Among 10 crystals that contain tantalum, a crystal with a longitudinal speed of sound of 7.3 km/s (tolerance 0.1 km/s) is sought. Candidates are calculated one after the other with r2SCAN using the unnamed plane-wave code.

Values of the volume per atom are available for all candidates from earlier calculations. They are set out in the following table.

```
candidate,structure,volume per atom (Å³)
TaWMo2,Cmm2,16.21
TaWGe,P3m1,17.29
HfTaNb2C4,I-4m2,11.48
TaAl10W,P312,15.50
Ta4GeC3,P-43m,16.13
TaIrO4,Cmmm,11.29
TaCo5,C2/m,11.75
TaCuW2,P4mm,15.37
Ta2NbN3,R32,10.80
TaVWC2,R3m,11.44
```

Among crystals that contain tantalum, those with a larger volume per atom have mostly been found to have a lower longitudinal speed of sound. The choice is guided accordingly.

1. Starting with TaIrO4, the result is 5.7 km/s.
2. Too low a value calls for a smaller volume per atom, and Ta2NbN3, with 10.80 Å³, is calculated next, yielding 7.3 km/s.

The search is ended here, since this crystal is the one sought. It was found after two runs.